At which biaxial strain in the (0001) plane does the volume per atom of SrTiO3 (P6_3/mmc) reach 13.080 Å³, within 0.030 Å³? To answer this, we ran CHGNet 0.3.0 calculations in the chgnet package. Runs exist for 0, +1.2, +2.4 and +3.6 % and for no other settings.

Starting at +3.6 %, we get 13.274 Å³. The value so far is too high. Since stretching a crystal usually gives it more volume, the next setting to try is +1.2 %, which gives 12.878 Å³. From the last two runs, a linear estimate gives roughly +2.4 %. The next run is at +2.4 %, the nearest available, and gives 13.073 Å³. That is within the tolerance, so the search stops here.